### A search among crystals of two elements for a given effective hole mass

Calculations with r2SCAN in GPAW are made one candidate at a time to find which of 11 crystals of two elements has an effective hole mass of 0.6 mₑ, within 0.1 mₑ. For each candidate, the band gap from previous calculations is given in the table below.

<table>
<tr><th>candidate</th><th>band gap (eV)</th></tr>
<tr><td>SrO2 (I4/mmm)</td><td>3.53</td></tr>
<tr><td>GaN (zinc blende)</td><td>2.14</td></tr>
<tr><td>BiCl3 (P6_3/m)</td><td>3.43</td></tr>
<tr><td>Si5Ge7 (R3)</td><td>0.53</td></tr>
<tr><td>Sn2O3 (P2_1/c)</td><td>1.55</td></tr>
<tr><td>CuBr (rock salt)</td><td>0.60</td></tr>
<tr><td>CaTe2 (Pa-3)</td><td>2.05</td></tr>
<tr><td>Li2S (antifluorite)</td><td>3.88</td></tr>
<tr><td>Si11Ge (Pmm2)</td><td>0.75</td></tr>
<tr><td>SiC (wurtzite)</td><td>2.68</td></tr>
<tr><td>BeTe (zinc blende)</td><td>2.37</td></tr>
</table>

In earlier results for crystals of two elements, the effective hole mass is mostly larger when the band gap is larger. This relation is used to select the next candidate. Candidate 1 is GaN, and the result is 0.4 mₑ. Too low. Moving to a larger band gap, the next candidate is SiC (2.68 eV), with a result of 0.7 mₑ. The search ends here, since this crystal meets the target within the tolerance.